We look for the thickness of a film with (110) faces at which the work function of TaAlCo2 (P4/mmm) reaches 4.52 eV, within 0.01 eV, using r2SCAN in VASP 6.6.1. Before these calculations, the crystal structures were relaxed with PBEsol. Any run has to use one of 3.9, 5.9, 7.9 and 9.8 Å.

A first run at 3.9 Å returns 4.40 eV. Starting from an extreme setting left just one direction open once the first value proved too low. Next in line is 7.9 Å, which yields 4.59 eV. Next comes 5.9 Å, between 3.9 Å and 7.9 Å, where the target lies. It gives 4.53 eV. That is close enough to the target of 4.52 eV, and the search stops here.